Screening films that contain magnesium for a target surface energy

Among 11 films that contain magnesium, we look for one whose surface energy lies within 0.050 J/m² of 0.759 J/m². The calculations use the unnamed code at the r2SCAN level, one candidate at a time. Earlier calculations give the following values of mean nearest-neighbour distance for the candidates.

| candidate | crystal structure | film | mean nearest-neighbour distance (Å) |
|---|---|---|---|
| MgCdSeS(11-20) | P3m1 | 16.7 Å | 2.4806 |
| MgZnSeS(11-20) | P3m1 | 6.0 Å | 2.3563 |
| MgBe2As2(11-20) | P-3m1 | 15.1 Å | 2.3481 |
| Mg2ZnSe2S(100) | Cmc2_1 | 6.2 Å | 2.4393 |
| MgZnO2(11-20) | R-3m | 4.5 Å | 2.0451 |
| MgGeO3(0001) | R-3 | 9.3 Å | 1.8891 |
| MgCdTe2(11-20) | P3m1 | 4.6 Å | 2.7409 |
| Mg2Ge(311) | antifluorite | 9.6 Å | 2.6321 |
| SrMg2As2(11-20) | P-3m1 | 4.4 Å | 2.6749 |
| MgSiO3(11-20) | R-3 | 7.1 Å | 1.7600 |
| Mg2Zn2HgSe5(100) | I-4m2 | 4.1 Å | 2.4356 |

The search draws on a trend seen in earlier results for films that contain magnesium, where a larger mean nearest-neighbour distance mostly comes with a lower surface energy. For the first candidate, MgCdTe2(11-20), the result is 0.270 J/m². Too low. The next choice is MgCdSeS(11-20), whose mean nearest-neighbour distance of 2.4806 Å is smaller, and it yields 0.463 J/m². The last two results, joined by a straight line, indicate a mean nearest-neighbour distance of around 2.0814 Å. The closest candidate still available is MgZnO2(11-20) (2.0451 Å). Its result is 2.232 J/m². From the last two results, a linear estimate places the target at about 2.4077 Å in mean nearest-neighbour distance. Among those left, Mg2Zn2HgSe5(100) is nearest, with 2.4356 Å, and returns 0.339 J/m². A linear estimate from the last two results suggests a mean nearest-neighbour distance of roughly 2.3490 Å. The nearest remaining candidate is MgBe2As2(11-20), at 2.3481 Å, which yields 0.768 J/m². As this falls within the tolerance, the search ends with this crystal after five runs.